The task is to find, among 15 crystals that contain caesium, a crystal with an effective hole mass of 1.570 mₑ. The tolerance is 0.200 mₑ. The calculations use r2SCAN in GPAW 26.7.0, one candidate at a time. The geometries come from an earlier relaxation with PBE, a separate method. The band gap of every candidate is known from earlier calculations. It is shown below.

```
candidate                   band gap (eV)
Cs2NiF6 (Fm-3m)                       2.4
CsMgCl3 (P6_3/mmc)                    5.9
CsRbMg2Cl6 (P-6m2)                    5.8
CsK3Br4 (Im-3m)                       4.5
CsKSe3 (Cmc2_1)                       1.0
CsRbPtCl6 (F-43m)                     2.3
CsLuS2 (R-3m)                         2.5
CsTlIBr (P4/mmm)                      3.1
CsSnBr3 (cubic perovskite)            0.8
CsRbAu2 (P4/mmm)                      1.0
CsRbSn2Br6 (P4/mmm)                   0.8
CsInI2 (P-3m1)                        2.7
Cs2NaBiF6 (Fm-3m)                     5.5
CsKAu2 (P4/mmm)                       0.5
CsRbLi4I6 (C2/m)                      4.3
```

Among crystals that contain caesium, a larger band gap mostly goes with a larger effective hole mass. Earlier results show this. We use it to choose the next candidate. First, CsRbLi4I6 is calculated. Its effective hole mass is 0.791 mₑ. The value lies below the target. So the next candidate should have a larger band gap. We take Cs2NaBiF6, whose band gap is 5.5 eV. The result is 5.703 mₑ. A straight line through the last two results puts the target at a band gap of about 4.5 eV. Among the remaining candidates, CsK3Br4 comes nearest, at 4.5 eV. It gives 1.469 mₑ. The result lies within the tolerance. So this is the crystal sought.